### Pressure needed for a given lattice parameter c in SiSn3O8 (P2/m)

Target: a lattice parameter c of 9.133 Å ± 0.008 Å for SiSn3O8 (P2/m). Setting varied: pressure. Method: r2SCAN, run in VASP. Only the settings 0, 5, 10 and 20 GPa are available for runs.

The first run, at 0 GPa, gives 9.292 Å. So far the value is too high, and pressure usually shortens the lattice parameters. Hence the next run uses 10 GPa. Result: 9.167 Å. Right direction, too short a step. Going further, to 20 GPa, gives 9.132 Å. That is within the tolerance. The search stops here, after three runs. Exactly 9.133 Å would lie at about 19.71 GPa, by interpolation between runs.

In order, the runs were as follows.

| pressure (GPa) | c (Å) |
|---|---|
| 0 | 9.292 |
| 10 | 9.167 |
| 20 | 9.132 |